The question is which of 8 crystals with the fluorite structure has a maximum zone-centre phonon frequency without LO shift of 301.95 cm⁻¹, within 10.00 cm⁻¹. Candidates were calculated one after another with vdW-DF-cx using SIESTA 5.4.2.

Values of the mean nearest-neighbour distance, obtained in earlier calculations, are available for all candidates and are listed below.

```
candidate,mean nearest-neighbour distance (Å)
CoSi2,2.32
ZrSe2,2.85
ZrO2,2.20
ZrS2,2.69
NiSi2,2.36
TiO2,2.08
TiSi2,2.58
LuH2,2.15
```

Earlier results for crystals with the fluorite structure show that those with a larger mean nearest-neighbour distance mostly have a lower maximum zone-centre phonon frequency without LO shift. This relation was used to guide the choice of candidates. The search was begun with NiSi2, for which 332.32 cm⁻¹ was obtained. This result is too high, so a candidate with a larger mean nearest-neighbour distance was taken next: TiSi2, with a mean nearest-neighbour distance of 2.58 Å. It gave 302.39 cm⁻¹. The search was accordingly concluded, this crystal being the one that was looked for.